For TiTaWSi6 (P2), the transverse strain is to reach -0.38 %, within 0.04 %. The strain along [001] under uniaxial stress needed for this is found with PBEsol calculations in VASP 6.6.1. Runs are available only at -3, -1.5, +1.5 and +3 %.

The search starts at +1.5 %. This gives -0.21 %.

So far the value is too high. It is known that a crystal that is stretched in one direction usually shrinks across it. The search therefore moves to +3 %, which gives -0.41 %.

This is within the tolerance. The search ends here.

Interpolating between the runs gives about +2.78 % for exactly -0.38 %.